**What biaxial strain in the (001) plane gives SrHfO3 (I4/mcm) the minimum direct gap we want?**

The question here is which biaxial strain in the (001) plane brings the minimum direct gap of SrHfO3 (I4/mcm) to 3.863 eV, within 0.010 eV. We answer it with PBE calculations in FLEUR. Runs are possible at 0, +1.5, +3 and +4.5 %, and at no other settings.

The search opens at 0 %, with a result of 4.150 eV. The opening run sat at one end of the range of settings, and its value was too high. With only one direction left to explore, we move to +3 %, which produces 4.015 eV. That step went the right way but not far enough, so the next run is at +4.5 %, further on. It gives 3.861 eV. That is within the tolerance, so the search ends here after three runs.

The table below lists every run described above, in the order in which they were made.

```
strain (%)  minimum direct gap (eV)
0                             4.150
3                             4.015
4.5                           3.861
```